## What strain along [0001] under uniaxial stress gives Ga4Te3Se (P3m1) the volume per atom we are after

To find the strain along [0001] under uniaxial stress at which Ga4Te3Se (P3m1) has a volume per atom of 29.089 Å³ (within 0.040 Å³), I did a series of PBE+D3(BJ) runs with GPAW. I should mention that I'm limited to 0, +1, +2 and +3 %, and runs at any other setting aren't possible.

At +3 %, the starting point, the result was 29.327 Å³.

Because stretching a crystal usually gives it more volume, a value that is too high tells you which side of the range to search. I therefore went to +2 % and got 29.083 Å³.

That falls within the tolerance, so no further runs were needed.